# Matching a target Debye temperature within a set of crystals of three elements

The task is to pick, from 13 crystals of three elements, a crystal whose Debye temperature is 716.1 K, within 20.0 K. The Debye temperature is computed with PBEsol in VASP 6.6.1, one candidate after another.

For each candidate, the known mean atomic mass is given in the following table.

| candidate | mean atomic mass (u) |
|---|---|
| Zr2HfC (P6_3/mmc) | 93.2 |
| CaPbBi2 (P4/mmm) | 166.3 |
| AlGaO3 (R3m) | 28.9 |
| Na4I3F (Pm-3m) | 61.5 |
| GaAl3As4 (Pmm2) | 56.3 |
| SrPbF4 (R-3m) | 61.8 |
| Sc4AsP3 (Pm-3m) | 43.5 |
| Mg3Ag2Te4 (P-43m) | 88.8 |
| WPbO4 (I4_1/a) | 75.8 |
| Co2IN (P-4m2) | 64.7 |
| LaAl3Pd2 (P6/mmm) | 72.1 |
| RbInTe2 (I4/mcm) | 113.9 |
| RuAsP (Pmn2_1) | 69.0 |

To choose the next candidate, it helps that for crystals of three elements a higher mean atomic mass has mostly gone with a lower Debye temperature in earlier results. The first candidate, WPbO4, gives 234.2 K. Too low, so the next choice is Sc4AsP3, whose mean atomic mass is lower at 43.5 u. The result is 505.1 K. This is too low. Going to a lower mean atomic mass leads to AlGaO3, at 28.9 u, which gives 706.2 K. With this result the crystal counts as a match for 716.1 K, and no further candidates need to be checked.